We are looking for a minimum direct gap of 3.9 eV, within 0.2 eV, among 13 crystals that contain germanium. The minimum direct gap is calculated for one crystal at a time, with PBE in VASP. The structures used here were relaxed beforehand with PBEsol. The table below gives the mean atomic mass of each candidate, which is known beforehand.

\begin{tabular}{lr}
\hline
candidate & mean atomic mass (u) \\
\hline
SiGe (C2/c) & 50.36 \\
Mg4Si2GeSnN8 (P1) & 28.55 \\
Si2GeN4 (P1) & 26.40 \\
SiGe5 (Imm2) & 65.21 \\
GeF2 (P2\_12\_12\_1) & 36.88 \\
SiGe5 (I-4m2) & 65.21 \\
Si7Ge5 (P3m1) & 46.65 \\
Si6GeSnO16 (C2) & 25.66 \\
SiGeSn2O8 (Pmmm) & 38.84 \\
Si4Ge (R3m) & 36.99 \\
Ru4SiGe3 (R3) & 81.28 \\
ZrGe2O6 (C222) & 36.94 \\
MgGeN2 (Pna2\_1) & 31.24 \\
\hline
\end{tabular}

To choose the next candidate, we use a trend from earlier results for crystals that contain germanium: where the mean atomic mass is higher, the minimum direct gap is mostly smaller. Our first calculation is for SiGeSn2O8, and it gives a minimum direct gap of 1.2 eV. Since the result is too low, Si6GeSnO16 comes next. Its mean atomic mass of 25.66 u is lower. The calculation gives 4.0 eV. That matches the target of 3.9 eV, so the search ends with this crystal.